**Selecting a crystal by density among crystals that contain bismuth**

Of 12 crystals that contain bismuth, one with a density of 6.5 g/cm³, within 0.1 g/cm³, is sought. Each candidate is calculated in turn with PBE+D3(BJ) in VASP.

Each candidate, with its mean atomic mass, which is already known:

```
candidate,structure,mean atomic mass (u)
BiSb3Te5Se,R3m,129.12
InBiPCl,R3m,97.56
In2AuBi2,I4mm,168.91
BiSb3Te4S2,Cm,114.88
GaInBi4Sb2Te12,Pm,139.76
BiSbTe2,P3m1,146.48
Si3Bi2O9,P6_3/m,46.16
LaBiSe2Cl2,P4mm,96.12
NbBiC2,R3m,81.48
Bi4TeSeS4,Cm,117.07
BiSb3Te6,R3m,133.99
BiI,CsCl type,167.94
```

Earlier results for crystals that contain bismuth show that those with a higher mean atomic mass mostly have a higher density. This guides the choice among the candidates. For BiSb3Te6, the first candidate, the density is 7.0 g/cm³. The result exceeds the target. Next: Bi4TeSeS4, whose mean atomic mass is lower (117.07 u). Result: 7.1 g/cm³. Result for Bi4TeSeS4: further from the target, against expectation from mean atomic mass. The search continues nonetheless. Since the last result is too high, the next candidate has a lower mean atomic mass: LaBiSe2Cl2, at 96.12 u, giving 6.4 g/cm³. This crystal is the one sought, and the search ends.